# Candidates for a given maximum zone-centre phonon frequency without LO shift from crystals of space group P3m1

This search covers 11 crystals of space group P3m1. The target is a maximum zone-centre phonon frequency without LO shift of 143.8 cm⁻¹, within 10.0 cm⁻¹. PET-OMat-S calculations in UPET are run for one candidate at a time.

For each candidate, the mean nearest-neighbour distance is already available from earlier calculations. These values are collected in the following table.

| candidate | mean nearest-neighbour distance (Å) |
|---|---|
| Al2InSbAs2 | 2.536 |
| MgSiSb2 | 2.651 |
| Pd2RuMo3Si3 | 2.502 |
| Mg3HgS4 | 2.485 |
| Ti4WCN4 | 2.139 |
| Al2BAs2P | 2.253 |
| MgCdS2 | 2.496 |
| MgZn3SeS3 | 2.383 |
| Mg2ZnCdS4 | 2.441 |
| Al2GaSb2N | 2.318 |
| CuAuI2 | 2.657 |

For crystals of space group P3m1, earlier results link the mean nearest-neighbour distance and the maximum zone-centre phonon frequency without LO shift. Where the mean nearest-neighbour distance is larger, the maximum zone-centre phonon frequency without LO shift is mostly lower. This guides the selection.

The first candidate is Al2InSbAs2. Its maximum zone-centre phonon frequency without LO shift comes out as 349.3 cm⁻¹. The result exceeds the target. So we choose CuAuI2, whose mean nearest-neighbour distance is larger at 2.657 Å. Its result is 142.5 cm⁻¹. The tolerance is met by this crystal. The search took two runs in total.